**Setting the thickness of a film with (010) faces so that LiBO2 (P2_1/c) has the required electron affinity**

The electron affinity of LiBO2 (P2_1/c) is to be brought to 0.875 eV, within 0.004 eV, by choosing the thickness of a film with (010) faces. Each run is an HSE06@PBE calculation in GPAW 26.7.0. All structures were first relaxed using r2SCAN. Only 4.4, 6.6, 8.7 and 10.9 Å may be used as settings for the runs.

A first calculation at 10.9 Å yields 0.867 eV. Since the first run was already at an end of the range and came out too low, all remaining settings lie on one side. 6.6 Å is next and gives 0.892 eV.

The target lies between the results at 6.6 Å and 10.9 Å, so we try 8.7 Å, in between. It gives 0.876 eV. That lies within the tolerance, and the search is complete after three runs.

All the runs mentioned so far are given in the table below, in the order of calculation.

| thickness (Å) | electron affinity (eV) |
|---|---|
| 10.9 | 0.867 |
| 6.6 | 0.892 |
| 8.7 | 0.876 |